**Biaxial strain in the (001) plane as a control parameter for the density of IrO2 (rutile)**

Calculations with PBE in VASP are used to locate the biaxial strain in the (001) plane at which IrO2 (rutile) has a density of 11.799 g/cm³, within 0.040 g/cm³. Calculations are available only at -4.5, -3, -1.5 and 0 %.

Beginning at 0 %, the calculation returns 11.326 g/cm³. It is known that stretching a crystal usually lowers its density. Given a result that is too low, the search continued with −3 %, which gave 11.816 g/cm³. The value falls within the tolerance, which ends the search after two runs.